Pressure as a control on the minimum direct gap of AlSb (zinc blende)

This section traces a search for the pressure at which the minimum direct gap of AlSb (zinc blende) equals 1.7 eV, within 0.1 eV, based on LDA calculations performed in FLEUR. All calculations start from crystal structures that were first relaxed with PBEsol. It should be kept in mind that the calculations were restricted to 0, 2, 4 and 8 GPa.

At 0 GPa, the initial run returns 1.4 eV. With the extreme setting already giving too low a value, the search can only proceed in one direction. The next run therefore uses 4 GPa, and the value it gives is 1.9 eV. From a linear estimate based on the last two runs, the target should lie near 2.4 GPa. A run at the nearest available setting, 2 GPa, gives 1.6 eV. That result is close enough to the target, so no further runs are needed. In total the search took three runs.